Target: a volume per atom of 18.1 Å³, within 0.5 Å³, for one of 11 crystals of the NiAs type. Calculations are done one at a time with PET-OMat-S in UPET 0.3.1.

The mean atomic mass, already known, is listed for each candidate:

\begin{tabular}{lr}
\hline
candidate & mean atomic mass (u) \\
\hline
MnSe & 67 \\
MnTe & 91 \\
CoP & 45 \\
InAu & 156 \\
GaN & 42 \\
CoSb & 90 \\
CoAs & 67 \\
CoBi & 134 \\
PdSb & 114 \\
SnP & 75 \\
SiGe & 50 \\
\hline
\end{tabular}

Earlier results for crystals of the NiAs type show that those with a higher mean atomic mass mostly have a larger volume per atom. This guides the choice. First candidate: CoBi, with a volume per atom of 19.0 Å³. Since the value is too high, a crystal with a lower mean atomic mass is chosen next. This is MnTe, with 91 u, and it gives 23.3 Å³. MnTe does not fit the trend and moves the value away from the target. The mean atomic mass cannot be the whole story. Since the value is too high, a crystal with a lower mean atomic mass is chosen next. This is SiGe, with 50 u, and it gives 18.4 Å³. This is the crystal that was looked for, so the search stops here.